Which of 11 crystals of space group I-4 that contain sulfur has a Debye temperature of 326 K, within 4 K? To answer this, the Debye temperature was calculated one candidate at a time using PET-OMAD-S in UPET.

The following table gives the mean atomic mass of each candidate, which was known before the search.

| candidate | mean atomic mass (u) |
|---|---|
| AlPS4 | 31 |
| LiGaSnS4 | 46 |
| In2CdS4 | 67 |
| LiIn2CuS4 | 54 |
| Li2CuPS4 | 30 |
| ZnGa2S4 | 48 |
| GaAuSnS4 | 73 |
| ZnHgSiS4 | 60 |
| AlGaAg2S4 | 55 |
| GaAg2BS4 | 53 |
| ZnCuAgSiS4 | 49 |

Earlier results for crystals of space group I-4 that contain sulfur show that those with a higher mean atomic mass mostly have a lower Debye temperature, and this trend was used to guide the choice of candidates.

I started with AlPS4, and its Debye temperature comes out as 304 K.

Because the last result is too low, Li2CuPS4 was taken next, as its mean atomic mass of 30 u is lower, and the calculation gives 328 K.

Since this result lies within the tolerance, this crystal is the one being looked for, and the search was complete after two runs.